**Screening crystals that contain arsenic for a target maximum atomic spin moment**

Question: which of 10 crystals that contain arsenic reaches a maximum atomic spin moment of 3.6 μB, to within 0.1 μB? Candidates are run one after another with LAK in VASP 6.6.1. All geometries were relaxed with PBE first, and the values here were calculated on those.

Earlier calculations have already provided the density of states near the Fermi level for all candidates. They are:

| candidate | structure | DOS within 0.2 eV of the Fermi level (states/eV per atom) |
|---|---|---|
| Mn2AlAs | P2_1 | 0.5 |
| MnPdAs | P-62m | 0.3 |
| Mn2As | P-62m | 0.4 |
| MnAs | NiAs type | 0.4 |
| Mn2AsP | Pmc2_1 | 0.6 |
| La2AlCo2As | P4mm | 0.7 |
| Mn2NiAuAs2 | R3m | 0.2 |
| MnFeAs2O6 | Cm | 0.2 |
| LiFeAs | P4/nmm | 0.5 |
| MnCoAs2 | Pmn2_1 | 0.3 |

The choice is guided by earlier results for crystals that contain arsenic, where the maximum atomic spin moment is mostly smaller when the density of states near the Fermi level is higher.

The first candidate is Mn2AlAs, with a maximum atomic spin moment of 2.9 μB. Since that is too low, we pick Mn2As, whose density of states near the Fermi level is lower at 0.4 states/eV per atom. Its result is 3.5 μB. So this is the crystal we were looking for.